### Finding the strain along [0001] under uniaxial stress that gives NaLiBrCl (R3m) a chosen volume per atom

To find where the volume per atom of NaLiBrCl (R3m) equals 21.213 Å³ within 0.010 Å³, we vary the strain along [0001] under uniaxial stress and calculate each setting with PET-MAD-S 1.6 in UPET. We compute this quantity only at -2.25, -1.5, -0.75 and 0 %.

A first calculation at 0 % gives 21.295 Å³.

So far the value is too high. The known trend that stretching a crystal usually gives it more volume points toward -0.75 %, and the run there produces 21.218 Å³.

With this value inside the tolerance around the target of 21.213 Å³, the search concludes.